The question is which biaxial strain in the plane normal to [001] brings the minimum direct gap of Te (P3_121) to 0.74 eV, within 0.03 eV. Runs with r2SCAN in the unnamed code are used to find it. The search is restricted to -2.56, -2.35, 0, +0.17, +0.61, +1.64, +3.38 and +3.71 %, since runs are possible at these settings alone.

A first calculation is made at 0 %. It yields 0.59 eV. The first value falls below the target. A second run at −2.35 % is needed to find the direction, and it gives 0.37 eV. Drawing a straight line through the last two points places the target near +1.60 %. At +1.64 %, the nearest setting, the result is 0.74 eV. This result lies within the tolerance, so the search ends here.